We ask at which biaxial strain in the (100) plane the minimum direct gap of Si3GeO8 (C2/m) reaches 3.27 eV, within 0.01 eV, and answer this with calculations using LDA in GPAW. A prior relaxation with PBE supplies the crystal structures for these calculations. We restrict the runs to -0.5, 0, +0.5 and +1 %, and no intermediate settings are computed.

At −0.5 %, the first calculation yields 3.56 eV. With the first run at the edge of the range and its value too high, every remaining candidate lies on one side. The search turns to +0.5 % and obtains 3.37 eV. The two most recent runs define a straight line that meets the target at about +1.03 %. The run at +1 %, the nearest available setting, gives 3.27 eV. With this result inside the tolerance, the search concludes.